**AlAgO2 (R-3m): adjusting the share of Al replaced by Ga to obtain a set band gap**

This search looked for the share of Al replaced by Ga that gave AlAgO2 (R-3m) a band gap of 2.163 eV, within 0.030 eV. The band gap was calculated with TASK, using VASP 6.6.1. The crystal structures used here had been relaxed beforehand with r2SCAN. The only settings at which runs could be carried out were 0, 33.3, 66.7 and 100 %.

At 100 %, the first calculation gave 1.671 eV. Since the first run had been at the end of the available settings and its value was too low, the remaining candidates all lay on one side. Running 33.3 % next gave 2.170 eV. This was within the tolerance of the target, so the search ended.